Crystals that contain manganese: search for a crystal with the required maximum atomic spin moment

Calculations with PBEsol in FLEUR were run one candidate at a time to find which of 9 crystals that contain manganese gives a maximum atomic spin moment of 3.461 μB within 0.070 μB. All calculations used structures previously relaxed at the r2SCAN level. From earlier calculations, the density of states near the Fermi level was available for every candidate:

```json
[
  {"candidate": "MnAlNi2 (Heusler)", "DOS within 0.2 eV of the Fermi level (states/eV per atom)": 0.7},
  {"candidate": "Mn3Pb (Cu3Au type)", "DOS within 0.2 eV of the Fermi level (states/eV per atom)": 1.4},
  {"candidate": "Mn3Ge (Cu3Au type)", "DOS within 0.2 eV of the Fermi level (states/eV per atom)": 1.2},
  {"candidate": "Mn3Sn (Cu3Au type)", "DOS within 0.2 eV of the Fermi level (states/eV per atom)": 1.0},
  {"candidate": "SrMnCuAs2 (I-4m2)", "DOS within 0.2 eV of the Fermi level (states/eV per atom)": 0.3},
  {"candidate": "Mn3Si (Cu3Au type)", "DOS within 0.2 eV of the Fermi level (states/eV per atom)": 1.4},
  {"candidate": "MnFe2NiPt2 (P4/mmm)", "DOS within 0.2 eV of the Fermi level (states/eV per atom)": 0.9},
  {"candidate": "ZrMn2 (cubic Laves)", "DOS within 0.2 eV of the Fermi level (states/eV per atom)": 1.1},
  {"candidate": "MnAu2Sn (Heusler)", "DOS within 0.2 eV of the Fermi level (states/eV per atom)": 0.3}
]
```

Among crystals that contain manganese, earlier data showed density of states near the Fermi level and maximum atomic spin moment mostly moving in opposite directions: a higher density of states near the Fermi level usually meant a smaller maximum atomic spin moment. Candidates were picked accordingly. Run one was done for Mn3Ge and gave 2.348 μB. The value was below the target. MnAlNi2 followed, with a lower density of states near the Fermi level of 0.7 states/eV per atom, and yielded 3.256 μB. Since the value fell short of the target, SrMnCuAs2 was chosen for its lower density of states near the Fermi level of 0.3 states/eV per atom. The result was 3.469 μB. This crystal fulfilled the target, 3.461 μB, and the search ended after three runs.